We search 9 sheets that contain bromine for an electron affinity of 3.31 eV, within 0.07 eV. One candidate is calculated at a time, with rev-vdW-DF2 in VASP.

Below is the mean nearest-neighbour distance for each candidate. These values come from earlier calculations.

| candidate | form | mean nearest-neighbour distance (Å) |
|---|---|---|
| CoNiBr4 | single layer | 2.536 |
| CrCoS2Br2 | single layer | 2.346 |
| InBr | 3 layers | 3.030 |
| CrFeBr6 | 2 layers | 2.507 |
| MnZnBr4 | 2 layers | 2.648 |
| PbBr2 | parallel, Br over Pb | 3.057 |
| BiBrO | single layer | 2.623 |
| Cd3Br4Cl2 | single layer | 2.725 |
| ZrPbBr6 | 3 layers | 2.692 |

The search relies on a rule for sheets that contain bromine. From earlier results, those with a larger mean nearest-neighbour distance mostly show a smaller electron affinity.

Candidate 1 is Cd3Br4Cl2, with a result of 4.22 eV.

Above the target, so we move to a larger mean nearest-neighbour distance. InBr has 3.030 Å and gives 3.34 eV.

This is the one that was looked for. The search stops after two runs.